Goal: a maximum zone-centre phonon frequency without LO shift of 370.9 cm⁻¹, within 20.0 cm⁻¹. Candidates: 12 crystals of four elements. Method: MACE-MPA-0 in MACE, one candidate per run. Here is the mean nearest-neighbour distance for each candidate, taken from earlier calculations.

| candidate | structure | mean nearest-neighbour distance (Å) |
|---|---|---|
| Sr2TiRuO6 | I4/m | 2.114 |
| Al2In2SbP3 | Pm | 2.484 |
| ZrWGe2O8 | Cmm2 | 1.954 |
| SrNb2Sn3O9 | P-3m1 | 2.121 |
| Ta3Nb3B4C2 | P-3m1 | 2.276 |
| MnCoTeSe | P3m1 | 2.579 |
| PtWSe2S2 | Imm2 | 2.434 |
| Na4PtRuSb4 | C2/m | 2.843 |
| Mg2HfGeO6 | R3 | 1.977 |
| Sc2In2BN5 | R3m | 2.188 |
| Y4SbClO4 | P2/m | 2.417 |
| NbAlPb2O6 | Pmm2 | 2.035 |

For crystals of four elements, a larger mean nearest-neighbour distance mostly means a lower maximum zone-centre phonon frequency without LO shift. We use this to choose the next candidate.

For ZrWGe2O8, the first candidate, the maximum zone-centre phonon frequency without LO shift is 720.5 cm⁻¹. The result is above the target. Next: a crystal with a larger mean nearest-neighbour distance, namely Y4SbClO4 (2.417 Å). Result: 412.6 cm⁻¹. A straight line through the last two results reaches the target at a mean nearest-neighbour distance near 2.480 Å. The closest candidate still left is Al2In2SbP3 (2.484 Å), which gives 362.6 cm⁻¹. That matches the target. The search stops here.